## Dependence of the volume per atom of SiO2 (P3_221) on biaxial strain in the (0001) plane

Calculations with PBE in CP2K were used to find the biaxial strain in the (0001) plane at which SiO2 (P3_221) has a volume per atom of 12.68 Å³, within 0.04 Å³. Runs can be performed at -2, -1, 0, +1 and +2 %, and at no other setting.

The starting point was 0 %, which gave 13.00 Å³. So far the result is too high. It is known that stretching a crystal usually gives it more volume. The search therefore moves to -1 %. There the value is 12.77 Å³.

The direction was right, but the step too small. We therefore continued to -2 % and obtained 12.55 Å³. No available setting meets the tolerance. The results for -2 % and -1 %, two adjacent settings, lie on either side of 12.68 Å³. The better of these is -1 %, giving 12.77 Å³. Interpolating linearly between them, the target would be reached at about -1.4 %.